Which of 15 films that contain platinum has a surface energy of 1.839 J/m², within 0.040 J/m²? To find out, the surface energy is calculated with EAM in LAMMPS 22 Jul 2025 for one candidate at a time.

For each candidate, the mean nearest-neighbour distance is already known from earlier calculations, and we list it below.

```
candidate        crystal structure    film  mean nearest-neighbour distance (Å)
Cu2AgPt(110)                  Pmm2   6.6 Å                               2.5649
Cu3AgPt2(010)                 Amm2   3.7 Å                               2.5951
TaPt3(100)                    Pmmn   6.8 Å                               2.7109
FeCoNiPt(110)                 P4mm   3.7 Å                               2.4806
FeNi2Pt2(10-11)               R-3m   4.6 Å                               2.4555
Ni3Pt(110)                  P4/mmm   5.6 Å                               2.4967
Pd2Pt(001)                  I4/mmm  17.8 Å                               2.7329
Ni5Pt(110)                    Pmmm   6.3 Å                               2.4904
Ni2Pt(10-11)                 P-3m1   4.3 Å                               2.4646
Co2Ni2Pt(11-20)                R3m   3.9 Å                               2.4743
FeCo2Pt(110)                  Pmmm   8.4 Å                               2.4954
CuAu2Pt3(100)                 C2/m  12.7 Å                               2.6553
Cu9Au2Pt(0001)               P-3m1   6.4 Å                               2.5843
Ni2PdPt(110)                  Pmmm   8.7 Å                               2.5418
Ni6Pt(11-20)                  R-3m   5.1 Å                               2.4663
```

To guide the choice, we rely on earlier results for films that contain platinum: in these, a larger mean nearest-neighbour distance is mostly found together with a lower surface energy.

For Ni5Pt(110), the first candidate, the calculation yields 2.062 J/m².

We are above the target, so a crystal with a larger mean nearest-neighbour distance comes next. For Ni2PdPt(110), with 2.5418 Å, the value is 1.960 J/m².

The linear estimate from the last two results is a mean nearest-neighbour distance of about 2.6028 Å. Among the remaining crystals, Cu3AgPt2(010), with 2.5951 Å, is nearest, and its value is 1.947 J/m².

The result lies above the target, and we therefore turn to a crystal with a larger mean nearest-neighbour distance: CuAu2Pt3(100), whose mean nearest-neighbour distance is 2.6553 Å. It gives 1.878 J/m².

This value lies within the tolerance of the target, so this crystal is the one we were looking for.